### Search over the share of Si replaced by Al for a desired lattice parameter c of Si5Sn (Imm2)

This search looks for the share of Si replaced by Al that brings the lattice parameter c of Si5Sn (Imm2) to 5.700 Å, with a tolerance of 0.008 Å, using PET-OMat-S calculations run in UPET. We were able to run the calculations at 0, 4, 10 and 20 %, and at no other settings.

The initial setting is 10 %, and it gives 5.715 Å. The first value is too high. A run at 0 % is needed to establish the direction, and it gives 5.650 Å.

The target lies between the results at 0 % and 10 %, so the next run is at 4 %, between them. It gives 5.676 Å. The target of 5.700 Å lies between the results for 4 % and 10 %. These are neighbouring settings, and neither is within the tolerance, so the search stops without a match. Of the two, 10 % is closer, at 5.715 Å. Drawing a straight line between the results, the target would be reached at about 7.7 %.

The complete set of runs, in order of execution, is given in the table that follows.

| share replaced (%) | c (Å) |
|---|---|
| 10 | 5.715 |
| 0 | 5.650 |
| 4 | 5.676 |